**Which thickness of a film with (11-20) faces gives TaN (WC type) the wanted density of states near the Fermi level**

The aim is to find the thickness of a film with (11-20) faces at which TaN (WC type) has a density of states near the Fermi level of 0.51 states/eV per atom, to within 0.01 states/eV per atom. Calculations use LDA in Quantum ESPRESSO. The available runs cover 4.4, 5.8, 7.3 and 8.7 Å and no other settings.

At 4.4 Å, the first result is 0.98 states/eV per atom. Run one was made at the edge of the available settings. Its value was too high, which leaves settings on one side only. Setting 5.8 Å comes next and gives 0.57 states/eV per atom. The value moved toward the target without reaching it. At 7.3 Å, further on, the result is 0.53 states/eV per atom. Since the last step fell short, we go on to 8.7 Å, which returns 0.51 states/eV per atom. That meets the target of 0.51 states/eV per atom within the tolerance. The search ends after four runs.